For Ni (diamond), I determine with RPBE calculations in the unnamed code the volume per atom at which the pressure comes to 5.2 GPa within 0.9 GPa. The settings available to me were 15.119, 15.806, 16.494 and 17.181 Å³, and I have no results in between.

At 15.119 Å³, the first calculation yields 13.9 GPa.
At this point my result was too high. It is known that a smaller volume means a higher pressure, so the next setting I chose was 16.494 Å³, and it yielded 3.6 GPa.
The runs at 15.119 Å³ and 16.494 Å³ enclose the target. A run at 15.806 Å³ in between yields 8.1 GPa.
No setting met the target. The target of 5.2 GPa lies between the results for 15.806 Å³ and 16.494 Å³, which are neighbouring settings, but neither result is within the tolerance. The closest is 16.494 Å³, with 3.6 GPa. A linear interpolation between the two suggests the target would be reached at about 16.25 Å³.